The question is which strain along [0001] under uniaxial stress brings the transverse strain of Al3AsPN (P3m1) to 0.253 %, within 0.040 %. Calculations with PBE+D3 in GPAW 26.7.0 answer it. The set of possible settings is limited to -1.5, -0.75, +0.75 and +1.5 %.

At +1.5 %, the first result is -0.383 %.

The value so far is too low. It is known that a crystal that is stretched in one direction usually shrinks across it. This points to +0.75 %. The run there gave -0.205 %.

A straight line through the last two runs reaches the target near -1.18 %. The nearest available setting is -1.5 %. It gives 0.443 %.

The linear estimate from the last two runs is about -0.84 %. The closest setting on offer is -0.75 %. The result is 0.234 %.

This is close enough to 0.253 %. The search is complete.

All runs appear below in the order in which they were made.

| strain (%) | transverse strain (%) |
|---|---|
| 1.5 | -0.383 |
| 0.75 | -0.205 |
| -1.5 | 0.443 |
| -0.75 | 0.234 |